This section finds the number of layers that gives HfS2 (CdI2 type) a minimum direct gap of 1.68 eV. The tolerance is 0.01 eV. LDA calculations in GPAW 26.7.0 are used. All structures had first been relaxed using PBE+D3(BJ). Runs are possible only at 1, 2, 3 and 5 layers.

We start at 3 layers. The result is 1.76 eV.

The value is too high, and the direction is not yet known. A run at 1 layer gives 1.89 eV.

Wrong direction. The next setting is 5 layers, on the other side, which gives 1.69 eV.

This lies within the tolerance. The search stops here, after three runs.